**Which of the crystals of space group P3m1 has the wanted maximum zone-centre phonon frequency without LO shift**

Which crystal, of 10 crystals of space group P3m1, reaches a maximum zone-centre phonon frequency without LO shift of 642.5 cm⁻¹, within 10.0 cm⁻¹? Candidates are calculated singly with PBEsol in the unnamed code. Below is the bulk modulus for each candidate, as found in earlier calculations.

| candidate | bulk modulus (GPa) |
|---|---|
| Ti2CoNi2Si4 | 174 |
| Mg2ZnCdS4 | 62 |
| Mg2AsI | 23 |
| Al4SbAs2P | 69 |
| Zn3CdSe2S2 | 66 |
| Cu2AgIr | 195 |
| HfVWC3 | 313 |
| ZrHfCO | 218 |
| TiAl2Pt | 134 |
| HfTi2CN2 | 276 |

For crystals of space group P3m1, earlier results link a higher bulk modulus to a higher maximum zone-centre phonon frequency without LO shift in most cases, which helps pick the next candidate. First: Al4SbAs2P. Result: 429.4 cm⁻¹. That is too low, so the next candidate has a higher bulk modulus: Cu2AgIr, at 195 GPa. It gives 245.7 cm⁻¹. The result of Cu2AgIr is further from the target, not closer. So more than the bulk modulus is at work. The search goes on. Since the value is too low, HfVWC3 is tried next for its higher bulk modulus of 313 GPa. It gives 667.1 cm⁻¹. The last two results, joined by a straight line, reach the target at a bulk modulus of about 306 GPa. Of those left, HfTi2CN2 (276 GPa) is closest. It gives 648.2 cm⁻¹. This is the crystal that was looked for, so the search ends.